### Finding the shear strain between [1-100] and [11-20] at which B4PN3 (R-3m) reaches a target mean nearest-neighbour distance

In this protocol the shear strain between [1-100] and [11-20] is varied until the mean nearest-neighbour distance of B4PN3 (R-3m), calculated with r2SCAN+D3(BJ) in VASP, matches 1.4987 Å within 0.0005 Å. Runs are available at 0, +1.5, +3 and +4.5 % and at no other setting.

A first calculation at 0 % gives a value of 1.5087 Å. With the first run placed at the outermost setting and its result above the target, every remaining candidate lies on one side. The next step is +3 %, and it gives 1.5018 Å. The linear estimate from the last two runs places the target at roughly +4.3 %, so the next run is made at +4.5 %, the nearest setting available. It gives 1.4987 Å. The target of 1.4987 Å is thus met within the tolerance, which concludes the search.